Among 13 crystals of space group P6/mmm, a crystal with an elastic constant C33 of 245.14 GPa is sought, within a tolerance of 20.00 GPa. Each candidate is calculated in turn, with PBEsol in Quantum ESPRESSO 7.5.

The table below lists the formation energy of the candidates, taken from previous calculations.

| candidate | formation energy (eV/atom) |
|---|---|
| ZrB2 | -1.084 |
| ScB2 | -0.899 |
| RbC8 | -0.072 |
| SrZn5 | -0.203 |
| TaB2 | -0.711 |
| LaGa2 | -0.722 |
| NaZn2 | 0.094 |
| YCu5 | -0.194 |
| LaCu5 | -0.136 |
| YB2 | -0.634 |
| SrPd5 | -0.334 |
| LaH2F | -1.660 |
| LiZn2 | -0.156 |

In earlier work on crystals of space group P6/mmm, crystals with a higher formation energy have mostly shown a lower elastic constant C33. The next candidate is chosen with this in mind. For SrZn5, the first candidate, the calculation gave 150.58 GPa. The result falls short of the target. The next candidate is therefore YB2, whose formation energy is lower at -0.634 eV/atom. Its result was 351.09 GPa. Drawing a straight line through the previous two results pointed to a formation energy of about -0.406 eV/atom. Among those left, SrPd5 (-0.334 eV/atom) was closest. Its result was 252.75 GPa. This identifies the crystal in question, and no further candidates were examined.